Goal: a mean nearest-neighbour distance of 2.2051 Å, to within 0.0050 Å. The candidates are 14 crystals of space group Fm-3m that contain oxygen. PBEsol calculations in VASP 6.6.1 are run for one at a time. For every candidate, the mean atomic mass is known in advance:

```
candidate  mean atomic mass (u)
Ba2NbSnO6                 58.23
Lu2TiCoO6                 55.27
Ca2TiReO6                 41.02
YTaGe2O6                  51.11
HfNbSn2O6                 60.48
Sr2CuBiO6                 54.38
Ba2LuSbO6                 66.74
Sr2CuSbO6                 45.65
HgPb2TeO6                 83.86
Sr2MgWO6                  47.94
Ba2VInO6                  53.64
La2TiCoO6                 48.06
Ba2CaTeO6                 53.83
LaTaSn2O6                 65.33
```

We can use a trend here. Earlier results for crystals of space group Fm-3m that contain oxygen show that the mean nearest-neighbour distance is mostly larger where the mean atomic mass is higher. This points to the next candidate.

First up: YTaGe2O6, with a mean nearest-neighbour distance of 2.1708 Å.

The value is below the target. Next is Ba2NbSnO6, with a higher mean atomic mass of 58.23 u. It gives 2.2031 Å.

It meets the tolerance. This crystal is the answer, found after two runs.